Among 12 crystals of three elements, we seek one with a Debye temperature of 308.82 K, allowing a deviation of 20.00 K. Each candidate is calculated separately with PBEsol, using Quantum ESPRESSO 7.5. The table below gives the mean atomic mass of each candidate, which was already known before the search began.

| candidate | structure | mean atomic mass (u) |
|---|---|---|
| TaRuAs | half-Heusler | 118.98 |
| GaAlN2 | I-42d | 31.18 |
| Al3AsP2 | I-4m2 | 36.30 |
| HgZnTe2 | R3m | 130.29 |
| Rb3BrCl2 | P-3m1 | 67.87 |
| CaCO3 | R-3c | 20.02 |
| KZnSb | P4/nmm | 75.41 |
| Hf2SiN4 | spinel | 63.01 |
| Pb2SeS | P4/mmm | 131.36 |
| MgZn3Se4 | Pm-3m | 67.04 |
| MgZn2O3 | P3m1 | 33.84 |
| WSiAs | P4/nmm | 95.62 |

Among crystals of three elements, earlier results indicate that a higher mean atomic mass mostly goes with a lower Debye temperature, so the search was steered by the mean atomic mass of each candidate.

1. Calculating Hf2SiN4 first yields a Debye temperature of 586.22 K.
2. Being above the target, this calls for a higher mean atomic mass. The next candidate is therefore HgZnTe2, whose mean atomic mass of 130.29 u leads to 167.94 K.
3. From a straight line through the previous two points, the target should correspond to a mean atomic mass of about 107.63 u. The candidate nearest to this is TaRuAs, with 118.98 u, which gives 322.58 K.

This crystal is the one that was looked for, and the search stopped here.